## Screening of crystals that contain scandium for a chosen maximum zone-centre phonon frequency without LO shift

This search looks through 12 crystals that contain scandium for a maximum zone-centre phonon frequency without LO shift of 412.5 cm⁻¹, within 20.0 cm⁻¹. I ran LDA calculations in VASP for one candidate after another.

Known mean atomic mass of the candidates:

| candidate | structure | mean atomic mass (u) |
|---|---|---|
| YScAl2N4 | P2/m | 30.48 |
| ScHg3C | Pm-3m | 131.75 |
| LaSc3C | Pm-3m | 57.16 |
| ScHF2 | P4/mmm | 20.99 |
| ScInS3 | P6_3/mmc | 51.19 |
| Sc3AlInN5 | I4mm | 34.67 |
| Sc2ZnO4 | spinel | 31.33 |
| ScInO3 | R3c | 41.55 |
| Sc2GaN3 | I4/mmm | 33.61 |
| ScAl3C3 | P6_3/mmc | 23.13 |
| YScGaN3 | Imm2 | 40.93 |
| ScAgO2 | P3m1 | 46.21 |

To choose among the candidates, I rely on earlier results for crystals that contain scandium, which show that those with a higher mean atomic mass mostly have a lower maximum zone-centre phonon frequency without LO shift. My first calculation was for ScInO3. It gave 642.7 cm⁻¹. To bring the value down, I picked LaSc3C, with a higher mean atomic mass (57.16 u), and got 399.1 cm⁻¹. That matches the target of 412.5 cm⁻¹ within the tolerance, so this is the crystal I was after.